Calculations with LDA in VASP were made, one candidate at a time, to find which of 11 crystals of space group P3m1 that contain selenium had a band gap of 0.35 eV within 0.05 eV. These calculations used structures relaxed previously with r2SCAN.

The table below lists the known mean atomic mass of each candidate.

| candidate | mean atomic mass (u) |
|---|---|
| Zn2CdSe3 | 80.01 |
| CdHgTeSe | 129.89 |
| Hg2SeS | 128.05 |
| ZnCd7Se8 | 92.75 |
| Zn2SeS | 60.45 |
| Cd4TeSe2S | 95.91 |
| Zn4Te2SeS | 78.47 |
| ZnHgSe2 | 105.98 |
| Mg2Zn2SeS3 | 44.32 |
| Pb2SeS | 131.36 |
| Hg4Te2SeS | 146.07 |

Previous results for crystals of space group P3m1 that contain selenium indicated that the band gap mostly fell as the mean atomic mass rose, those with a higher mean atomic mass having a smaller band gap. The search followed this.

The calculation for Zn2CdSe3, taken first, gave 0.56 eV. Since the value exceeded the target, ZnCd7Se8, with its higher mean atomic mass of 92.75 u, was taken next, giving 0.35 eV. Its result matched 0.35 eV within the tolerance, which made it the crystal looked for.